Candidates among crystals of four elements for a wanted Debye temperature

I looked for a Debye temperature of 209.8 K, within 10.0 K, among 13 crystals of four elements. Each candidate was calculated in turn, using PET-MAD-S 1.6 in UPET 0.3.1. The mean atomic mass is already known for every candidate. Here it is:

| candidate | structure | mean atomic mass (u) |
|---|---|---|
| MgAl2AgAu2 | P-3m1 | 96.68 |
| Sc3AlGa4P8 | Fmm2 | 43.03 |
| Sn6Te3Se2S | C2/m | 107.09 |
| K2CaMgF6 | Fm-3m | 25.66 |
| W2MoSi5Ge | Fmm2 | 75.19 |
| Ba2ZnWS6 | Fm-3m | 71.62 |
| CdPbTeSe | R3m | 131.55 |
| Ga2In2SbN3 | Pm | 66.61 |
| KNaPdH4 | I-4m2 | 24.65 |
| Al3Ga2As3P2 | R3m | 50.71 |
| AlGa2Sb2P | P3m1 | 73.49 |
| Mg5Zn3Se4S4 | Cm | 47.61 |
| TiNbCN | C2/m | 41.70 |

The choice follows a trend seen for crystals of four elements: where the mean atomic mass is higher, the Debye temperature is mostly lower.

The first candidate was W2MoSi5Ge. Its Debye temperature came out at 581.7 K. That is too high, so I picked a crystal with a higher mean atomic mass: CdPbTeSe, at 131.55 u. It gave 166.6 K. The result was below the target. So I went to a lower mean atomic mass and chose Sn6Te3Se2S (107.09 u). That gave 208.8 K. That matches 209.8 K within the tolerance. This is the one. It took three runs.